Tuning the lattice parameter a of BaSrZrHfO6 (P2/m) by pressure

The question is which pressure gives BaSrZrHfO6 (P2/m) a lattice parameter a of 5.87 Å, allowing 0.01 Å. It is settled by RPBE calculations in SIESTA. Of all possible settings, only 0, 2, 4, 6 and 8 GPa are covered by calculations.

A first calculation at 8 GPa returns 5.84 Å. The value so far is too low. Since pressure usually shortens the lattice parameters, the next setting is 6 GPa, on the side this points to. It gives 5.87 Å. That result meets the target of 5.87 Å within the tolerance, so no further runs are needed.